Which of 9 point defects in crystals that contain sulfur has a change in volume per atom of -0.51 %, within 0.10 %? The change in volume per atom is calculated for one candidate at a time, with PBEsol in the unnamed code.

For each candidate, the distance to the site's neighbours has already been calculated. These values are collected in the following table.

| candidate | crystal structure | defect | mean distance to neighbours (Å) |
|---|---|---|---|
| Sn2TeS3 | Ima2 | 12.5% Bi | 2.875 |
| MgS | P6_3mc | P-doped, cell of 48 atoms | 2.524 |
| Cd5Te2SeS2 | R3m | P-doped, cell of 30 atoms | 2.485 |
| CaHgSO | P6_3mc | Sc-doped, +1.6% biaxial strain in the (0001) plane, cell of 32 atoms | 2.032 |
| Zn2SeS | R3m | Mg-doped, cell of 28 atoms | 2.480 |
| Zn2Cd5Se6S | R3m | 6.67% Li | 2.482 |
| NbS | NiAs type | N-doped, cell of 36 atoms | 2.321 |
| CsCrS2 | R-3m | Br-doped, cell of 28 atoms | 2.683 |
| KAuS | Cmcm | N-doped, cell of 24 atoms | 1.978 |

Since earlier results for point defects in crystals that contain sulfur show that a larger distance to the site's neighbours mostly comes with a larger change in volume per atom, the candidates are chosen with this in mind. We begin with Zn2Cd5Se6S with 6.67% Li, which gives -1.24 %. Since the value lies below the target, Br-doped CsCrS2 follows, with its larger distance to the site's neighbours of 2.683 Å. It yields 2.02 %. The last two results indicate, by a linear estimate, a distance to the site's neighbours of roughly 2.527 Å. Among those left, P-doped MgS with 2.524 Å is nearest, and its result is 0.52 %. Too high. We move to a smaller distance to the site's neighbours and take P-doped Cd5Te2SeS2, whose distance to the site's neighbours is 2.485 Å. The result is -0.49 %. With this value the target of -0.51 % is met within the tolerance, and this crystal is taken as the one sought.